Which of 8 crystals that contain tellurium has a transverse speed of sound of 1.19 km/s, within 0.04 km/s? The transverse speed of sound is calculated with PET-MAD-S 1.6 in UPET, one candidate at a time.

Earlier calculations give the following values of volume per atom for the candidates:

| candidate | structure | volume per atom (Å³) |
|---|---|---|
| Rb2Pd3Te4 | Fddd | 32.18 |
| Cd2Sn2Te3Se | C2/m | 28.96 |
| LaTe | CsCl type | 30.75 |
| Mg2ZnHgTe3S | Pmm2 | 29.82 |
| Zn5Te4Se | Cm | 27.28 |
| Zn6Te5S | P-4m2 | 26.90 |
| SnPb2TeSe2 | I4/mmm | 30.57 |
| Ir3TeSe5 | Cm | 20.55 |

The choice is guided by earlier results for crystals that contain tellurium: where the volume per atom is larger, the transverse speed of sound is mostly lower.

For Mg2ZnHgTe3S, the first candidate, the transverse speed of sound is 1.81 km/s. The result is too high, so Rb2Pd3Te4 follows, with a larger volume per atom of 32.18 Å³. It yields 1.14 km/s. By a straight line through the last two results, the target lies at a volume per atom of about 32.00 Å³. LaTe (30.75 Å³) is nearest and yields 1.74 km/s. Volume per atom of the wanted crystal, as inferred from the results and the search rule: between 30.75 Å³ and 32.18 Å³. No untried candidate lies in this range, so the search stops here. The closest value, 1.14 km/s, belongs to Rb2Pd3Te4.